# Screening crystals that contain lithium for a specified maximum zone-centre phonon frequency without LO shift

Among 10 crystals that contain lithium, we seek a maximum zone-centre phonon frequency without LO shift of 399 cm⁻¹, allowing a deviation of 7 cm⁻¹. Calculations with PBEsol in SIESTA proceed one candidate at a time. The following table gives, for every candidate, the volume per atom known from earlier calculations.

| candidate | volume per atom (Å³) |
|---|---|
| LiTaO2 (P6_3/mmc) | 9.45 |
| Li2CdGeTe4 (I-42m) | 30.89 |
| NaLi2As (Heusler) | 16.38 |
| Li2SnF6 (P-31m) | 11.03 |
| Li2AlPTe (P4/mmm) | 19.48 |
| NaLi2Sb (Heusler) | 19.56 |
| NaLi2P (Heusler) | 15.19 |
| Li2AuGe (F-43m) | 14.73 |
| Li2CuSb (Heusler) | 15.28 |
| Li3Mg (P6_3/mmc) | 19.78 |

The choice of the next candidate follows a trend seen in earlier results for crystals that contain lithium: a larger volume per atom mostly comes with a lower maximum zone-centre phonon frequency without LO shift.

The search starts with Li3Mg. Its maximum zone-centre phonon frequency without LO shift is 350 cm⁻¹.

Too low a value calls for a smaller volume per atom. With 15.28 Å³, Li2CuSb fits, and its calculation yields 398 cm⁻¹.

This is the crystal the search looks for, and the search ends after two runs.